Runs with PBE in VASP 6.6.1 are used to find the pressure at which the lattice parameter c of HfO2 (rutile) equals 3.1987 Å within 0.0030 Å. Calculations are available only at the following settings: 0, 3, 6 and 12 GPa.

The first run, at 12 GPa, gives 3.1906 Å. So far the result is too low. It is known that pressure usually shortens the lattice parameters. The search therefore continues with 6 GPa and obtains 3.2066 Å. Neither 6 GPa nor 12 GPa gives a result within the tolerance, although the target of 3.1987 Å falls between them and no setting lies in between. Of the two, 6 GPa comes closer, with 3.2066 Å. A straight line through both results meets the target at roughly 9.0 GPa.